The pressure at which ZnAlGaS4 (I-4) reaches a given band gap

At what pressure does the band gap of ZnAlGaS4 (I-4) come to 3.192 eV, within 0.006 eV? This is answered by calculations with optB88-vdW, carried out in SIESTA. The calculations use structures that had first been relaxed with r2SCAN. The settings covered by the runs are 0, 0.5, 1 and 2 GPa. No other settings can be checked with this data.

A first run is made at 0 GPa. It gives 3.077 eV.

The first run used a setting at one end of the available range, and its value came out too low. Only settings on one side of it remain, so the next run uses 1 GPa. It gives 3.151 eV.

The last two runs define a straight line that meets the target at about 1.55 GPa. The nearest setting available is 2 GPa, where the calculation gives 3.192 eV.

This is within the tolerance, and the search ends after three runs.

For reference, every run mentioned so far is collected in the following table in the order it was carried out.

| pressure (GPa) | band gap (eV) |
|---|---|
| 0 | 3.077 |
| 1 | 3.151 |
| 2 | 3.192 |